Screening sheets that contain tin by band gap

Which of 10 sheets that contain tin has a band gap of 1.390 eV, within 0.040 eV? We calculate the band gap for one candidate at a time, with PBE+D3(BJ) in SIESTA.

For each candidate, earlier calculations provide the mean nearest-neighbour distance. We list these values below.

| candidate | form | mean nearest-neighbour distance (Å) |
|---|---|---|
| BaSn2PbF8 | single layer | 2.263 |
| ZnSnBr6 | single layer | 2.639 |
| SnSe2 | 3 layers | 2.759 |
| SnO | 4 layers | 2.188 |
| MgSnBr6 | single layer | 2.671 |
| HgSnBr6 | single layer | 2.692 |
| SnS2 | 2 layers | 2.610 |
| Sn3Se5S | single layer | 2.695 |
| CdSnBr6 | single layer | 2.686 |
| SnO2 | 2 layers | 2.143 |

For sheets that contain tin, earlier results link the two properties: when the mean nearest-neighbour distance is larger, the band gap is mostly smaller. We choose candidates with this in mind. Candidate one is SnSe2. The calculation gives 0.613 eV. Below the target. Next comes SnS2, with a smaller mean nearest-neighbour distance of 2.610 Å. It gives 1.377 eV. This is within the tolerance of the target, and the search stops after two runs.